**The share of Hf replaced by Zr that gives Hf3Te2Se2S2 (C2) a chosen formation energy**

Runs with r2SCAN+D3(BJ) in VASP 6.6.1 determine the share of Hf replaced by Zr at which Hf3Te2Se2S2 (C2) has a formation energy of -1.473 eV/atom, within 0.001 eV/atom. Runs are possible at 0, 33.3, 66.7 and 100 % only.

At 66.7 %, the first calculation gives -1.479 eV/atom. Too low so far. Since one run cannot show the direction, the search tries 0 % next, which gives -1.467 eV/atom.

By a linear estimate from the last two runs, the target lies at about 33 %. At the nearest setting, 33.3 %, the result is -1.473 eV/atom. The value falls within the tolerance of the target, which ends the search.